## Search among crystals of space group P6/mmm for a target density

Which of 9 crystals of space group P6/mmm has a density of 5.37 g/cm³, within 0.20 g/cm³? The density is calculated for one candidate at a time, with PBE in VASP.

The mean atomic mass of each candidate is already known and is listed below.

| candidate | mean atomic mass (u) |
|---|---|
| Ge2SbO | 70.75 |
| W5B | 155.00 |
| RuC5 | 26.85 |
| TaNbN2 | 75.47 |
| Sr2MgAl3 | 46.75 |
| CdCo2Se3 | 77.86 |
| K2Os | 89.48 |
| Fe4Si | 50.29 |
| Si2GeC3 | 27.47 |

For crystals of space group P6/mmm, earlier results indicate that the mean atomic mass and the density mostly rise together. Candidates were therefore chosen on this basis.

The calculation for the first candidate, Fe4Si, yields 5.11 g/cm³. Since the value is too low, a candidate with a higher mean atomic mass is chosen. TaNbN2 (75.47 u) gives 7.64 g/cm³. A crystal with a lower mean atomic mass is required, as the last value is too high. Ge2SbO, whose mean atomic mass is 70.75 u, yields 5.70 g/cm³. Outcome of the search: no match found. The interval from 50.29 u to 70.75 u in mean atomic mass was pointed to by the data and by the selection rule, and no untried candidate is located there. The closest value, 5.11 g/cm³, belongs to Fe4Si.